We want the band gap of InSe (P6_3/mmc) to come to 1.192 eV, give or take 0.009 eV, by changing the pressure. Each run is a calculation with LAK in VASP. The structures were not relaxed with the same method: that step was done earlier with PBE+D3(BJ). Only the following settings are available for runs: 0, 0.5, 1, 1.5 and 2 GPa.

Starting at 1.5 GPa, we find 1.319 eV. Too high, but a single point says nothing about the slope. We therefore run at 1 GPa, which gives 1.269 eV. Drawing a straight line through the last two results, we expect the target near 0.23 GPa. We run at 0 GPa, the closest setting available, and obtain 1.187 eV. That is within the tolerance, and the search is complete.